# Matching a required defect formation energy within a set of zirconium vacancies

Using VASP at the PBEsol level, I search 15 zirconium vacancies for a defect formation energy of 9.678 eV, with a tolerance of 0.600 eV, calculating one candidate at a time.

The outward shift of the neighbours of each candidate is known from earlier calculations and is listed in the table below.

| candidate | crystal structure | defect | mean outward shift of neighbours (Å) |
|---|---|---|---|
| Zr2HfTiO8 | I-42m | Zr vacancy, cell of 23 atoms | 0.2 |
| ZrSeO | P4/nmm | Zr vacancy, cell of 23 atoms | 0.2 |
| ZrCu5 | F-43m | Zr vacancy, cell of 23 atoms | 0.0 |
| ScZrCu2 | P4/mmm | Zr vacancy, cell of 31 atoms | 0.0 |
| ZrSi | Cmcm | Zr vacancy, cell of 23 atoms | -0.1 |
| ZrZnNi4 | F-43m | Zr vacancy, cell of 23 atoms | -0.1 |
| Zr4TiC5 | C2/m | Zr vacancy (site 1 of 2), cell of 29 atoms | 0.1 |
| Zr3Ta3Al2C4 | P-3m1 | Zr vacancy (6-fold site), cell of 35 atoms | 0.1 |
| Zr2Hf3N5 | R-3m | Zr vacancy, cell of 29 atoms | 0.1 |
| ZrTiO4 | I-4m2 | Zr vacancy, −1% biaxial strain in the (001) plane, cell of 29 atoms | 0.2 |
| Zr3NbC4 | R-3m | Zr vacancy (site 1 of 2), cell of 31 atoms | 0.1 |
| ZrTiSi2 | Pmc2_1 | Zr vacancy, cell of 31 atoms | -0.1 |
| ZrTiNO | R3m | Zr vacancy, cell of 27 atoms | 0.1 |
| ZrHfTiN3 | P3m1 | Zr vacancy, cell of 23 atoms | 0.1 |
| ZrTaC2 | P4/mmm | Zr vacancy, cell of 31 atoms | 0.0 |

Earlier results for zirconium vacancies show that those with a larger outward shift of the neighbours mostly have a higher defect formation energy. I use this trend to guide the choice of the next candidate. A first calculation for the Zr vacancy in ZrCu5 yields 3.266 eV. Too low. A crystal with a larger outward shift of the neighbours comes next, namely the Zr vacancy in Zr4TiC5 at 0.1 Å, which gives 9.481 eV. This crystal is the one sought, as its value is close enough to 9.678 eV to meet the tolerance.